We screen 13 crystals of space group Cm for a band gap of 0.266 eV, with a tolerance of 0.060 eV. Each calculation uses WC in PySCF and treats a single candidate. Structural relaxation preceded these calculations and used PBEsol.

The following table gives the known mean atomic mass for all candidates.

```
candidate    mean atomic mass (u)
GeSn3TeSe3                   99.2
GeSn3Te2Se2                 105.2
Ge2Bi2Se5                   106.5
Ga3As2P                      65.0
Ge2Sb2Se5                    87.1
InB5As6                      51.5
Ba4CdSnAs4                  108.0
Al5InAs6                     58.3
SnPbTeS                     121.4
Ge3TeSeS                     76.1
Al2Ga3As3P2                  55.0
PtTeS                       118.2
B2AsN                        27.6
```

The choice of candidates follows a trend in earlier results for crystals of space group Cm. There, a higher mean atomic mass mostly comes with a smaller band gap.

We compute SnPbTeS first and obtain 0.000 eV.

The result undershoots. A lower mean atomic mass should help, so we take Ba4CdSnAs4 (108.0 u). It returns 0.000 eV.

This falls short of the target. The next candidate has a lower mean atomic mass. We choose GeSn3TeSe3, with 99.2 u, which yields 0.000 eV.

Since the value is below the target, we try Ge2Sb2Se5, with a lower mean atomic mass of 87.1 u. This gives 0.000 eV.

The result is too low. We therefore pick a crystal with a lower mean atomic mass: Ge3TeSeS, at 76.1 u. It gives 0.309 eV.

This crystal is therefore the one sought, and the search ends.